Finding among crystals that contain magnesium a crystal with a target mean nearest-neighbour distance

The exercise asked which of 9 crystals that contain magnesium had a mean nearest-neighbour distance of 1.9720 Å, within 0.0500 Å. The mean nearest-neighbour distance was calculated with WC in GPAW 26.7.0, one candidate at a time.

The known mean atomic mass of each candidate is given below.

| candidate | mean atomic mass (u) |
|---|---|
| MgCO3 (R-3c) | 16.86 |
| Mg3ZnO4 (P4/mmm) | 25.29 |
| Mg3CdS4 (P3m1) | 39.20 |
| MgZnO2 (P3m1) | 30.42 |
| LiMg2Hg (Heusler) | 64.03 |
| SrMgSi (P4/nmm) | 46.67 |
| Mg3Zn3Se2S4 (P3m1) | 46.27 |
| MgAlGaO4 (Imma) | 26.43 |
| Mg2FeH6 (Fm-3m) | 12.28 |

For crystals that contain magnesium, earlier results indicated that a higher mean atomic mass mostly went with a larger mean nearest-neighbour distance. We used this to choose among the candidates.

For the first candidate, LiMg2Hg, the calculation gave 2.9151 Å. The last value exceeded the target, so MgZnO2, with its lower mean atomic mass of 30.42 u, was calculated next, giving 1.9721 Å. This crystal fell within the tolerance, so the search was complete after two runs.